The biaxial strain in the (10-10) plane is varied until the calculated in-plane stress of SiC (P3m1) comes within 1.000 GPa of -11.916 GPa. All runs use EDIP in LAMMPS 22 Jul 2025. Runs are restricted to the settings -2.4, -1.2, +1.2 and +2.4 %.

The initial run is made at +1.2 % and gives 5.698 GPa. At this stage the result was too high. It is known that more stretching needs more tensile stress. Accordingly, the search moved to -1.2 %, where the calculated value was -6.061 GPa. The straight line through the two most recent points crosses the target at about -2.4 %. A run at -2.4 %, the nearest available setting, gives -12.458 GPa. This satisfies the tolerance. In total the search comprised three runs.